Search over 13 crystals of four elements for a band gap of 2.5 eV, within 0.2 eV. Method: PBE0@PBE. Program: GPAW 26.7.0. One candidate per run. Geometries were not relaxed here. They were taken from a relaxation with LDA.

For every candidate, the mean atomic mass is already known. It is listed below.

| candidate | structure | mean atomic mass (u) |
|---|---|---|
| SrCaHf2O6 | Imm2 | 58.1 |
| BaZr2PbO6 | P4/mmm | 62.3 |
| CaMgSi2O6 | C2/c | 21.7 |
| K4IBrCl2 | P2/c | 54.3 |
| Zn5CdHg2Te8 | Pm | 116.3 |
| ZnAlGaO4 | R3m | 32.3 |
| TaAg3Sb2O9 | P-3m1 | 59.5 |
| SiGe3Se4S4 | P1 | 57.5 |
| CsRb2TaO8 | I-42m | 51.1 |
| Sr2MgWO6 | I4/m | 47.9 |
| NaLiTa2O6 | R3 | 48.8 |
| Cs2SnPbI6 | Pmc2_1 | 135.3 |
| YInAg2Te4 | I-4 | 116.2 |

For crystals of four elements, earlier results indicate that the band gap is mostly smaller where the mean atomic mass is higher. The search uses this to decide which candidate to try.

K4IBrCl2 is calculated first. It gives 6.1 eV. Too high, so the search moves to a higher mean atomic mass. Zn5CdHg2Te8 has 116.3 u and gives 2.2 eV. The last two results, joined by a straight line, point to a mean atomic mass of about 111.5 u. YInAg2Te4, at 116.2 u, is the closest left. It gives 2.6 eV. This is the one that was looked for, with the target of 2.5 eV met.